### The band gap of Ti2N2O (Cmc2_1) as a function of thickness of a film with (110) faces

The aim is to find the thickness of a film with (110) faces that brings the band gap of Ti2N2O (Cmc2_1) to 2.070 eV, within 0.010 eV. Each run is a PBEsol calculation in VASP. For reference, the available settings are 5.1, 10.3, 15.4 and 20.5 Å, and no others.

We begin at 10.3 Å, which gives 2.147 eV. This is too high. One run does not show which way to go, so a second run is made at 20.5 Å. It gives 2.066 eV. This meets the target: at 20.5 Å, the value is 2.066 eV, after two runs in all.